# ScIn3O6 (R3): which share of In replaced by Ga gave the density we were after

We used VASP with r2SCAN to work out which share of In replaced by Ga gave ScIn3O6 (R3) a density of 6.2 g/cm³, allowing 0.1 g/cm³ either way. Only the settings 0, 33.3, 66.7 and 100 % are admissible for the calculations.

At 100 %, the starting point, the calculation gave 5.7 g/cm³.

That first run, at the outermost setting, gave a value that was too low. Nothing lay past it, so we went the other way to 33.3 %, and the result was 6.2 g/cm³.

This result was close enough to the target of 6.2 g/cm³, and the search ended after two runs.